The task is to pick out, from 15 crystals of three elements, a crystal whose density is 4.8 g/cm³ within 0.4 g/cm³. Each candidate is calculated in turn with PET-OMat-S, using UPET. Here are the candidates with their mean atomic masses, which are known in advance:

```
candidate,mean atomic mass (u)
AlB5N6 (P3m1),13.76
LuFeTe3 (cubic perovskite),122.72
NaPN2 (I-42d),20.49
FeCo2Pd (P-6m2),70.03
ZnCuS2 (C2/m),48.26
SnPb5S6 (C2/m),112.26
CsMn2P2 (I4/mmm),60.95
ScIn2N3 (P-3m1),52.77
MgZnSi (half-Heusler),39.26
La3Zn2Tl (P-3m1),125.31
CdPt5P (P4/mmm),159.83
Ga4CuAu (Pmn2_1),89.90
Co2NiIr (P4/mmm),92.19
Cu5AgSn6 (R-3),94.82
Ag2PdO2 (Immm),70.83
```

For crystals of three elements, earlier results suggest that the mean atomic mass and the density mostly rise together: a higher mean atomic mass tends to mean a higher density. I chose the candidates with this in mind.

The first candidate was MgZnSi, with a density of 3.4 g/cm³. Since the result is below the target, I moved to a higher mean atomic mass and took ScIn2N3 (52.77 u), which gave 7.0 g/cm³. Drawing a straight line through the last two results, the target should lie near a mean atomic mass of 44.51 u. The closest remaining candidate is ZnCuS2 (48.26 u), which gave 4.7 g/cm³. That matches the target of 4.8 g/cm³ within the tolerance, so this is the crystal I was looking for. It took three runs to find it.